### GaIn3Se3S (P3m1): reaching a target band gap by varying the biaxial strain in the (0001) plane

The aim is a band gap of 0.75 eV for GaIn3Se3S (P3m1), within 0.03 eV, by changing the biaxial strain in the (0001) plane. Each setting was calculated with PBE+D3(BJ), using VASP 6.6.1. Since the calculations can only be done at -1.5, -0.75, 0, +0.75 and +1.5 %, the question really comes down to which of these settings gets closest.

The first run, at 0 %, gives 0.46 eV. This is below the target. With only one point it is not clear in which direction to move, so I tried +1.5 % next, which gives 0.19 eV.

From the last two runs, a linear estimate gives about -1.61 %. Taking the nearest available setting, -1.5 %, the result is 0.74 eV. This is close enough to the target of 0.75 eV, and the search ends after three runs.